# Finding a wanted ionisation energy among films with (100) faces

Using PBEsol in SIESTA, the ionisation energy is calculated for candidates from a set of 9 films with (100) faces, one after another, until one reaches 5.6 eV within 0.1 eV. Before these calculations, the structures had been relaxed with HSE06.

The following table summarizes the band gap of the candidates, as obtained in earlier calculations.

| candidate | crystal structure | film | band gap (eV) |
|---|---|---|---|
| BaY2NiO5(100) | Immm | 5.6 Å | 0.2 |
| MgSn2Pb2Se5(100) | Imm2 | 8.3 Å | 1.1 |
| Zn3Hg2Se5(100) | Imm2 | 8.2 Å | 1.4 |
| Sr2MgSb2(100) | Cmc2_1 | 4.7 Å | 0.8 |
| InAg2BS4(100) | I-4 | 8.3 Å | 1.3 |
| CdAg2SiTe4(100) | I-42m | 6.3 Å | 1.6 |
| GaAg2BS4(100) | I-4 | 8.2 Å | 1.7 |
| Ag2SiSe3(100) | Cmc2_1 | 12.0 Å | 1.2 |
| LaZnPO(100) | P4/nmm | 12.0 Å | 1.2 |

The choice is guided by earlier results for films with (100) faces, in which a larger band gap was mostly accompanied by a higher ionisation energy. The search begins with BaY2NiO5(100), and the calculation gives 3.0 eV. The value falls short of the target. The next choice is Zn3Hg2Se5(100), which has a larger band gap of 1.4 eV, and the calculation gives 5.7 eV. That result is within the tolerance, so this is the crystal that was sought.